# Finding a crystal with a given maximum gap near the Fermi level among gallium-doped crystals

The task is to find which of 13 gallium-doped crystals has a maximum gap near the Fermi level of 5.296 eV, within 0.200 eV. For this, the maximum gap near the Fermi level of one candidate after another is calculated with PBEsol, using VASP 6.6.1.

Before the search is started, the known values of distance to the site's neighbours for the candidates are listed, taken from earlier calculations.

| candidate | crystal structure | defect | mean distance to neighbours (Å) |
|---|---|---|---|
| AlSb | zinc blende | Ga-doped, cell of 54 atoms | 2.657 |
| ZnSnO3 | R-3 | Ga-doped, cell of 40 atoms | 2.060 |
| Si3Ge3N8 | P3 | Ga-doped, cell of 28 atoms | 1.890 |
| SiC | P3m1 | Ga-doped, cell of 40 atoms | 1.990 |
| MgO | wurtzite | Ga-doped, cell of 36 atoms | 1.913 |
| Mg2Cd2Te3S | Pmm2 | Ga-doped, cell of 32 atoms | 2.726 |
| V3Al3N8 | R3 | Ga-doped, cell of 28 atoms | 1.924 |
| Al2AsP | Cm | Ga-doped, −3.6% biaxial strain in the (11-20) plane, cell of 36 atoms | 2.372 |
| SnC | P3m1 | Ga-doped, cell of 30 atoms | 2.068 |
| ZnCdTe2 | R3m | Ga-doped, −3% biaxial strain in the (0001) plane, cell of 28 atoms | 2.706 |
| Y2Si2O7 | C2/m | Ga-doped, cell of 33 atoms | 1.820 |
| SiO2 | P1 | Ga-doped, cell of 24 atoms | 1.818 |
| Zn3SeS2 | Imm2 | Ga-doped, cell of 30 atoms | 2.474 |

In earlier results for gallium-doped crystals, crystals with a larger distance to the site's neighbours mostly showed a smaller maximum gap near the Fermi level. Candidates are therefore picked with this trend in mind.

The search is started with Ga-doped Y2Si2O7. Its maximum gap near the Fermi level comes out as 4.673 eV. The value is too low. The next candidate is therefore Ga-doped SiO2, whose distance to the site's neighbours of 1.818 Å is smaller, and 5.297 eV is found for it. This result lies within the tolerance, and the search among the crystals is stopped here after two runs.